# Which share of Te replaced by S gives the mean nearest-neighbour distance we want for CdTe (zinc blende)

The question for this entry: at which share of Te replaced by S does the mean nearest-neighbour distance of CdTe (zinc blende) reach 2.633 Å, within 0.010 Å? We answer it with CHGNet 0.3.0+D3(BJ) calculations in the chgnet package. The setup allows runs at 0, 25, 50, 75 and 100 % and at nothing in between.

Starting point: 100 %, which gives 2.543 Å. Because the first run already used an extreme setting and its value was too low, the search can only move in one direction. We tried 75 % next, which gives 2.588 Å. From the last two runs, a straight line predicts the target at roughly 50 %. The nearest setting on offer is 50 %. It yields 2.627 Å. That meets the target of 2.633 Å within the tolerance, so no further runs are needed.

To keep the record complete, every run described above appears in the table below, earliest first.

```
share replaced (%)	mean nearest-neighbour distance (Å)
100	2.543
75	2.588
50	2.627
```